# The pressure at which NaHf2BiO6 (P4/mmm) reaches a target band gap

Using r2SCAN in VASP 6.6.1, we determine the pressure at which NaHf2BiO6 (P4/mmm) attains a band gap of 2.881 eV, to within 0.020 eV. We compute this quantity only at 0, 5, 10 and 20 GPa.

The search begins at 0 GPa, which yields 2.510 eV. The search starts at one end of the range, where the value turns out too low. The remaining settings all lie on one side, and the run with 10 GPa returns 2.711 eV. A linear estimate from the last two runs puts the target near 18.5 GPa, so we run at 20 GPa, the closest available setting, and obtain 2.874 eV. The result meets the tolerance, and no further runs are needed.